Among 14 crystals of three elements, which one reaches a minimum direct gap of 2.086 eV within 0.100 eV? The minimum direct gap is calculated for a single candidate at a time, using LDA in Quantum ESPRESSO. All structures used here had first been relaxed with r2SCAN+D3(BJ). The mean atomic mass of each candidate is already known and is listed below.

| candidate | mean atomic mass (u) |
|---|---|
| AlHO2 (Cmc2_1) | 15.00 |
| Hg2SO4 (P2/c) | 71.03 |
| B2AsN (C2) | 27.64 |
| ScHO2 (P6_3/mmc) | 19.49 |
| AlBN2 (Pmm2) | 16.45 |
| Mg2SO4 (P2/c) | 20.67 |
| ZnSn7O8 (Pmm2) | 64.02 |
| W2SeS3 (P2_1/m) | 90.47 |
| MoTeSe (P-3m1) | 100.84 |
| GaInSe2 (P3m1) | 85.62 |
| WTeS (R3m) | 114.50 |
| In2SeS (P-6m2) | 85.17 |
| ZrSnSe4 (P-3m1) | 87.64 |
| La2GeBr2 (R-3m) | 102.05 |

Previous results for crystals of three elements point to a simple trend, in which those with a higher mean atomic mass mostly have a smaller minimum direct gap. The choice of candidates follows this trend.

1. The first candidate is Mg2SO4, and its minimum direct gap comes out as 1.263 eV.
2. Since this falls short, the next candidate should have a lower mean atomic mass. We take AlHO2, with 15.00 u, and get 5.429 eV.
3. Too high, so we move to a higher mean atomic mass and try ScHO2 (19.49 u). Its result is 4.020 eV.

After three runs, the search stops without finding the crystal. The rule behind the search places its mean atomic mass between 19.49 u and 20.67 u, and no candidate left untried has a value there. The nearest we came was Mg2SO4, with 1.263 eV.